For Si2GeSn (P3m1), the aim is a mean nearest-neighbour distance of 2.4236 Å, within 0.0020 Å, and the quantity to be varied is the biaxial strain in the (0001) plane. The calculations were carried out at the PBEsol level in VASP. Calculations are, however, available only at -4.5, -3, -1.5 and 0 %, so the answer must be drawn from these settings alone.

We begin at 0 %, which gives 2.4488 Å. It is known that stretching a crystal usually moves its atoms apart. As the result obtained so far is too high, the search moves accordingly to -1.5 %, where the value is 2.4355 Å. A straight line through the last two runs reaches the target at about -2.8 %. The nearest available setting is -3 %, which gives 2.4242 Å. This agrees with the target of 2.4236 Å to within the tolerance, and the search ends after three runs.